The task is to find, among 11 crystals that contain boron, a crystal with a minimum direct gap of 3.524 eV within 0.400 eV. We use TASK in GPAW and treat the candidates one by one. Before these calculations, we relax the crystal structures with PBEsol.

We know the mean atomic mass of all candidates in advance, as the table below shows.

\begin{tabular}{lrr}
\hline
candidate & structure & mean atomic mass (u) \\
\hline
Be3B2O6 & P4\_2/mnm & 13 \\
BP & zinc blende & 21 \\
Al2BAs3 & Imm2 & 48 \\
YScBN3 & Imm2 & 31 \\
BAs & zinc blende & 43 \\
AlBP2 & P-4m2 & 25 \\
GaBAs2 & R3m & 58 \\
B3SbP2 & I-4m2 & 36 \\
BN & wurtzite & 12 \\
CuBS2 & I-42d & 35 \\
B3Sb2As & Imm2 & 58 \\
\hline
\end{tabular}

The choice of the next candidate follows a trend seen in earlier results for crystals that contain boron: a higher mean atomic mass mostly comes with a smaller minimum direct gap. A first calculation, for CuBS2, returns 2.274 eV. Too low a value calls for a lower mean atomic mass. With 31 u, YScBN3 fits, and its calculation yields 1.360 eV. Against the rule of thumb, the result for YScBN3 moves away from the target. The mean atomic mass is thus only part of the picture, and we go on. We are below the target and move to BP, whose mean atomic mass of 21 u is lower. This gives 3.579 eV. The crystal therefore satisfies the condition, and the search stops here.